We sought the biaxial strain in the (001) plane at which the maximum atomic spin moment of Sr2CrAgO4 (P4/mmm) reaches 3.19 μB, within 0.01 μB, using PBEsol calculations in VASP. Runs can be carried out only at -1.2, 0, +1.2 and +2.4 %, with no intermediate settings.

A first calculation at 0 % gives a value of 3.22 μB.

This is too high, and since a single run does not show which direction to take, a second run was made at -1.2 %, giving 3.19 μB. This agrees with the target of 3.19 μB within the tolerance, and the search therefore ends here.